This study addressed the shear strain between [001] and [100] required for a minimum direct gap of 2.687 eV in Ta2O5 (Cmmm), within 0.007 eV. The minimum direct gap was calculated with vdW-DF3-opt1 using Quantum ESPRESSO 7.5. The geometries were taken from an earlier relaxation with HSE06. Only the settings 0, +1.8, +3.6 and +5.4 % were available for the calculations.

At 0 %, the initial run resulted in 2.824 eV. An extreme setting was used first, and its result was too high. This left settings on one side only. Of these, +3.6 % was calculated next, with a result of 2.745 eV. A linear estimate based on the last two runs gave about +6.2 %, and the next calculation was made at the nearest setting, +5.4 %. It gave 2.690 eV. With this value within the tolerance, the search ended.